# Setting the lattice parameter c of LiBeP (P4/nmm) by adjusting the share of Li replaced by Ag

The question is at which share of Li replaced by Ag the lattice parameter c of LiBeP (P4/nmm) reaches 6.216 Å, within 0.020 Å. I answered it with calculations using PBE in GPAW. As for the grid, it covers 0, 25, 50, 75 and 100 % and nothing in between, since no other settings could be run.

A first run at 0 % yields 6.018 Å.

With the first run at the end of the range already too low, the search could only move one way. Running 50 % gave 6.223 Å. That matches 6.216 Å within tolerance, so the search is done.